This search sought the biaxial strain in its plane giving CrCl3 (single layer) a film height of 2.70 Å, within 0.01 Å. All runs used SevenNet-l3i5 with SevenNet 0.13.0. Runs were possible only at -1.5, 0, +1.5 and +3 %.

Run 1 was made at +3 % and gave 2.62 Å. Run 1, at the end of the range, fell short of the target. The search therefore continued on the one remaining side with 0 %, which gave 2.68 Å.

The last two results, joined by a straight line, pointed to about -1.0 %. The nearest setting was -1.5 %, which gave 2.71 Å. The result fell inside the tolerance, so no further runs were made. The search took three runs.